Biaxial strain in the (001) plane as a means to set the band gap of MgZn4CdO6 (P2/m)

For MgZn4CdO6 (P2/m), the band gap is to reach 0.664 eV, within 0.007 eV. The biaxial strain in the (001) plane needed for this is found with PBEsol calculations in VASP. The calculations cover only the settings -1.6, -0.8, 0, +0.8 and +1.6 %.

The search starts at -0.8 %. This gives 0.651 eV.

The value is too low. The direction is not yet known. A second run at -1.6 % gives 0.686 eV. No setting meets the target of 0.664 eV. It lies between the results for -1.6 % and -0.8 %, which are neighbours. Both miss the tolerance. The nearest result is 0.651 eV, from -0.8 %. Linear interpolation puts the target at about -1.10 %.